Among 10 crystals that contain arsenic, I'm looking for one whose Young's modulus comes to 283 GPa, within 9 GPa. Method: PET-MAD-S 1.6 in UPET, one candidate per run. Earlier calculations give the volume per atom of every candidate, listed below.

```
candidate    structure  volume per atom (Å³)
AlIn3Sb2As2        R3m                 30.06
Ga3InSb2As2       Fmm2                 27.15
GaAlAs2         P4/mmm                 18.59
In4AsP2N         P-42m                 23.38
Al2GaAs3          P3m1                 22.88
GaAlAs2            R3m                 22.87
Bi7As              R3m                 35.12
TaNbAsN             Cm                 13.97
GaIn2Sb2As          Cm                 30.59
RuOsAs4           P2/m                 17.11
```

Past results on crystals that contain arsenic point one way. A larger volume per atom usually comes with a lower Young's modulus, and that helps decide what to try. First candidate: Al2GaAs3. Its Young's modulus comes out at 100 GPa. The result is below the target, so the next candidate should have a smaller volume per atom. TaNbAsN has 13.97 Å³ and comes out at 351 GPa. A linear estimate from the two most recent results suggests a volume per atom of approximately 16.38 Å³. The nearest remaining candidate is RuOsAs4, with 17.11 Å³, which yields 287 GPa. This crystal fits the target of 283 GPa. The search ends here.